## The biaxial strain in the (001) plane at which TiMoSi2 (Pmm2) attains a chosen in-plane stress

The aim here is to find the biaxial strain in the (001) plane at which TiMoSi2 (Pmm2) has an in-plane stress of 2.796 GPa to within 0.500 GPa. We address this with LDA in VASP. Runs are available at -1.5, -0.75, +0.75 and +1.5 % and at no other settings.

At -0.75 %, the starting point, the result is -2.318 GPa.

The value so far is too low. Since more stretching needs more tensile stress, the next run moved to +0.75 %, which gave 2.529 GPa. The value 2.529 GPa at +0.75 % is close enough to 2.796 GPa, which completes the search in two runs.